# A crystal with the target bulk modulus among crystals of space group Im-3m

Which of 13 crystals of space group Im-3m has a bulk modulus of 68.00 GPa, within 6.00 GPa? To answer this, I calculated the bulk modulus of one candidate after another with SevenNet-l3i5 in SevenNet 0.13.0.

From earlier calculations, I have the following values of mean nearest-neighbour distance for the candidates.

```
candidate  mean nearest-neighbour distance (Å)
Cd7Pd3                                   2.805
CsK3Br4                                  3.602
Ti3Co5                                   2.517
Fe5Mo3                                   2.537
YAl3F12                                  1.828
Cs3KBr4                                  3.748
Al7Pd3                                   2.586
Y3AlF12                                  2.022
Fe7Ru                                    2.472
Mg4Ag3Au                                 2.883
Te3Se                                    3.102
Mn3AlNi4                                 2.516
MnAl3Ni4                                 2.499
```

For crystals of space group Im-3m, earlier calculations show that the bulk modulus mostly falls as the mean nearest-neighbour distance rises: a larger mean nearest-neighbour distance usually comes with a lower bulk modulus. This guided my choice.

For the first candidate, Te3Se, the calculation gives 57.92 GPa. Because this is too low, I picked Mg4Ag3Au next, with a smaller mean nearest-neighbour distance (2.883 Å). The calculation yields 65.99 GPa. With this result, the crystal meets the target value 68.00 GPa, and no further candidates were needed.